The aim is to identify, among 12 films that contain germanium, one whose ionisation energy equals 6.1 eV within 0.1 eV. Each candidate is calculated separately in CP2K using PBEsol. For each candidate, the band gap is available from earlier work and appears in the table below.

```
candidate        crystal structure             film  band gap (eV)
GeSnN2(010)                   Ima2           11.5 Å            0.6
GeS2(110)                    I-42d           13.8 Å            1.9
SiGeSn2(11-20)                 R3m  8.6 Å, H-capped            0.9
HfPtGe(110)           half-Heusler            4.3 Å            0.2
CdGeAs2(110)                 I-42d            8.4 Å            0.5
GeSnTeSe(11-20)                R3m           10.5 Å            0.3
ZrGeO4(001)                 I4_1/a            5.3 Å            3.5
Ge5Sn(100)                   I-4m2  4.1 Å, H-capped            1.3
ZnGeN2(010)                 Pna2_1            6.4 Å            1.7
Si2GeC(11-20)                  R3m            3.4 Å            0.5
GeO2(0001)                  P3_221            5.7 Å            1.9
GeSb2Se4(11-20)               R-3m            3.8 Å            1.2
```

Earlier results for films that contain germanium show that those with a larger band gap mostly have a higher ionisation energy. This trend guides the choice of the next candidate. The initial calculation, for CdGeAs2(110), returns 4.8 eV. Too low. The search turns to Ge5Sn(100), whose band gap of 1.3 eV is larger, and finds 4.3 eV. The result for Ge5Sn(100) moved away from the target, contrary to the rule of thumb, which shows that the band gap alone does not decide the outcome. The search continues. With the value too low, GeS2(110) is chosen next for its larger band gap of 1.9 eV. The calculation returns 6.3 eV. That is too high, so the next candidate has a smaller band gap: ZnGeN2(010), at 1.7 eV. It gives 6.1 eV. With this result inside the tolerance, the crystal sought has been found after four runs.